# Cs2O (R-3m): locating the pressure that yields a chosen density

For Cs2O (R-3m), the pressure is sought at which the density equals 5.700 g/cm³ to within 0.070 g/cm³. The density is calculated with PET-OMat-S using UPET 0.3.1. Calculations could be carried out only at the following settings: 0, 2, 4 and 6 GPa.

A first calculation was made at 0 GPa. It gave 4.277 g/cm³.

Given that pressure raises the density, a value that is too low indicates on which side the next setting should lie. Accordingly, 4 GPa was chosen and gave 5.390 g/cm³.

A straight line through the last two runs reaches the target at about 5.1 GPa. The nearest available setting, 6 GPa, gave 5.713 g/cm³.

The target is thus met within the tolerance, and the search concludes.